InSb (wurtzite): locating a target mean nearest-neighbour distance as a function of strain along [1-100] under uniaxial stress

The strain along [1-100] under uniaxial stress required for the mean nearest-neighbour distance of InSb (wurtzite) to reach 2.7994 Å, within a tolerance of 0.0008 Å, is located by a series of LDA runs in SIESTA. Calculations were restricted to -1.5, -0.75, 0, +0.75 and +1.5 %.

The search is started at 0 %, where 2.7979 Å is obtained. Because stretching a crystal usually moves its atoms apart and the current value was too low, +0.75 % was chosen for the next run, giving 2.8000 Å. With this value, the target of 2.7994 Å is reached within the tolerance after two runs, and the search was stopped.